## Which of the crystals that contain hafnium meets a target effective electron mass?

Using SIESTA at the vdW-DF-cx level, we calculate the effective electron mass of 9 crystals that contain hafnium one at a time until a value of 0.860 mₑ, within 0.050 mₑ, is found. The calculations employ structures relaxed in advance with PBE. For each candidate, the minimum direct gap is already available from earlier calculations and is reported below.

| candidate | structure | minimum direct gap (eV) |
|---|---|---|
| HfTiCd2O6 | I4/m | 1.43 |
| ZrHfSiO6 | P3m1 | 2.38 |
| Zr3HfSe8 | P-4m2 | 0.41 |
| Hf3TiS8 | P-4m2 | 0.33 |
| Hf5SnN8 | F-43m | 0.80 |
| ZrHfPb2O6 | Pmm2 | 2.81 |
| Zr3HfS8 | P-4m2 | 0.78 |
| HfO2 | P2_1/c | 3.99 |
| CaSc2HfO6 | R32 | 2.94 |

The choice of candidates is guided by the observation, from earlier results for crystals that contain hafnium, that a larger minimum direct gap tends to coincide with a larger effective electron mass. We begin with HfTiCd2O6, for which the effective electron mass is 0.289 mₑ. The result is below the target, so CaSc2HfO6, with a larger minimum direct gap of 2.94 eV, is calculated next and gives 0.538 mₑ. As this falls short of the target, a crystal with a larger minimum direct gap is chosen next: HfO2, with 3.99 eV, which gives 1.415 mₑ. The search concludes without identifying a suitable crystal. The data gathered so far, together with the search criterion, place the required minimum direct gap in the range 2.94 eV to 3.99 eV, yet no candidate still awaiting calculation lies in this range. The nearest value, 0.538 mₑ, belongs to CaSc2HfO6.